We want the Fermi velocity of Ir (fcc) to come to 8.050 ×10⁵ m/s, give or take 0.040 ×10⁵ m/s, by changing the biaxial strain in the (001) plane. Each run is a calculation with r2SCAN in the unnamed plane-wave code. Only the following settings are available for runs: -3, -1.5, 0, +1.5 and +3 %.

The first run, at +3 %, gives 7.735 ×10⁵ m/s.

An initial calculation at the limit of the range gave a value below the target. Only settings in one direction are therefore left, and +1.5 % follows with 8.051 ×10⁵ m/s. We have reached the target of 8.050 ×10⁵ m/s within the tolerance, which ends the search.